### Screening films that contain iron for a target surface energy

I have 11 films that contain iron to choose from, and I want one with a surface energy of 1.34 J/m² within 0.06 J/m². I compute the surface energy for one candidate at a time, with PBEsol in VASP 6.6.1.

Before choosing, I collected the mean nearest-neighbour distance of each candidate from earlier calculations, as shown in the following table.

```
candidate       crystal structure   film  mean nearest-neighbour distance (Å)
FeTe2(001)                   Pnnm  9.6 Å                                 2.45
CeFeSi(100)                P4/nmm  6.0 Å                                 2.42
CrFeTe2(11-20)              P-3m1  4.0 Å                                 2.58
Fe2Ni3Pt(110)              P4/mmm  3.6 Å                                 2.40
NbFe2(10-10)             P6_3/mmc  4.1 Å                                 2.43
FeNi4(100)                   C2/m  7.1 Å                                 2.40
CaMnFeAs2(100)              I-4m2  5.7 Å                                 2.47
FeNiPt2(110)                 Pmmm  4.3 Å                                 2.54
FeCoPt(100)                  Imm2  5.3 Å                                 2.44
FeMoSi2(001)                 P2_1  4.7 Å                                 2.38
FeNi3B2(110)                 Fmm2  3.6 Å                                 1.94
```

For films that contain iron, the surface energy is mostly lower where the mean nearest-neighbour distance is larger, according to earlier results. This guided my choice. The first calculation, for CrFeTe2(11-20), gives 0.61 J/m². Since the result is too low, I moved to NbFe2(10-10), whose mean nearest-neighbour distance is smaller at 2.43 Å. The result is 3.16 J/m². Drawing a straight line through the two latest results suggests a mean nearest-neighbour distance of roughly 2.54 Å. The closest remaining crystal is FeNiPt2(110), at 2.54 Å, which yields 2.02 J/m². After three runs, I have not found the crystal I was looking for. From the results so far and the rule behind the search, it should have a mean nearest-neighbour distance between 2.54 Å and 2.58 Å, but none of the candidates I have not yet tried falls in that range. The closest result was that of FeNiPt2(110), at 2.02 J/m².